We want to know at which strain along [001] under uniaxial stress the transverse strain of NiSi2 (fluorite) reaches 0.73 %, within 0.10 %. We answer this with PBE calculations in SIESTA 5.4.2. Runs are available at -2.4, -1.2, +1.2 and +2.4 % and at no other settings.

The first run, at -2.4 %, gives 1.01 %. The value obtained so far is too high. Since a crystal that is stretched in one direction usually shrinks across it, the next run uses -1.2 %, which gives 0.47 %. No setting reaches the target of 0.73 %. It lies between the results for the neighbouring settings -2.4 % and -1.2 %, but neither is within the tolerance. The closest is -1.2 %, with 0.47 %. A straight line between the two results would reach the target at about -1.8 %.